Target: maximum gap near the Fermi level of 2.182 eV, tolerance 0.100 eV, among 14 point defects in crystals that contain bismuth. Maximum gap near the Fermi level is computed per candidate, using r2SCAN in VASP 6.6.1. For each candidate, distance to the site's neighbours is already known from earlier calculations:

| candidate | crystal structure | defect | mean distance to neighbours (Å) |
|---|---|---|---|
| InAg2BiS4 | Pmn2_1 | 12.5% Cl | 2.86 |
| Ga2BiSe4 | P4/nnc | Zn-doped, cell of 28 atoms | 2.47 |
| YBiO4 | I4_1/amd | Ba-doped, cell of 24 atoms | 2.61 |
| YBi2ClO4 | P4/mmm | 12.5% Cd | 2.28 |
| Bi3SbTe6 | – | Mg-doped, sheet, cell of 20 atoms | 3.03 |
| ScBiO3 | R3c | La-doped, cell of 30 atoms | 2.39 |
| K2NbBiO6 | Fm-3m | Mo-doped, cell of 40 atoms | 1.96 |
| InBi2SbTe6 | – | Zr-doped, sheet, cell of 20 atoms | 2.94 |
| Bi2SeO2 | I4/mmm | Ta-doped, cell of 25 atoms | 1.94 |
| Bi2TeO2 | I4/mmm | Se-doped, cell of 25 atoms | 3.71 |
| Si3Bi2O9 | P6_3/m | H-doped, cell of 28 atoms | 1.70 |
| AlBiO3 | R3c | 25% Hf | 2.13 |
| CaMg2Bi2 | P-3m1 | Li-doped, cell of 30 atoms | 2.92 |
| Na3BiO4 | P2/c | Ag-doped, cell of 32 atoms | 2.46 |

Earlier results for point defects in crystals that contain bismuth show that a larger distance to the site's neighbours mostly comes with a smaller maximum gap near the Fermi level. This guides the choice of candidate. Starting point Mg-doped Bi3SbTe6, result 1.167 eV. The result is below target, so Zn-doped Ga2BiSe4, with a smaller distance to the site's neighbours of 2.47 Å, is next. It gives 2.081 eV. Linear estimate: distance to the site's neighbours near 2.41 Å. La-doped ScBiO3, at 2.39 Å, is nearest among those left and gives 3.127 eV. This is too high, so a crystal with a larger distance to the site's neighbours comes next: Ag-doped Na3BiO4, whose distance to the site's neighbours is 2.46 Å. It gives 2.094 eV. The result is close enough to 2.182 eV, so this crystal is the one. Search finished.